Finding a target change in volume per atom among oxygen-doped crystals that contain nitrogen

I am searching 15 oxygen-doped crystals that contain nitrogen for a change in volume per atom of -1.22 %, within 0.07 %, calculating one candidate at a time with PBE in the unnamed code.

Here is the distance to the site's neighbours of each candidate, as known from earlier work:

```
candidate,crystal structure,defect,mean distance to neighbours (Å)
Ca2InN,Cmcm,"O-doped, cell of 32 atoms",2.459
Zr6CN3,R3,"O-doped, cell of 40 atoms",2.330
HfN,rock salt,"O-doped, cell of 32 atoms",2.377
Ta2NbN3,P-6,"O-doped, cell of 36 atoms",2.189
Sn3N4,P31c,"O-doped, cell of 28 atoms",2.129
VRuN,I-4m2,"O-doped, cell of 30 atoms",2.142
YSc3InN5,R3m,"O-doped, cell of 40 atoms",2.334
Mn3SnN,R-3m,"O-doped, cell of 30 atoms",2.047
Zr4HfC2N3,Cm,"O-doped, cell of 30 atoms",2.386
MgGeN2,R3m,"O-doped, cell of 64 atoms",1.855
Hf5C3N2,R-3m,"O-doped, cell of 30 atoms",2.394
TiPN3,Amm2,"O-doped, cell of 30 atoms",1.592
GaIn5N6,Pmm2,"O-doped, cell of 24 atoms",2.235
Zr4HfTiN6,Cm,"O-doped, cell of 36 atoms",2.330
YSc3AlN5,R3m,"O-doped, cell of 30 atoms",2.339
```

Previous results for oxygen-doped crystals that contain nitrogen link a larger distance to the site's neighbours with a smaller change in volume per atom in most cases, and I choose the next candidate with that in mind.

First run: O-doped Zr4HfC2N3, with a change in volume per atom of -0.30 %. Above target. Next candidate: O-doped Ca2InN, distance to the site's neighbours 2.459 Å, which is larger. It gives -1.20 %. That matches -1.22 % within tolerance, so I have my crystal.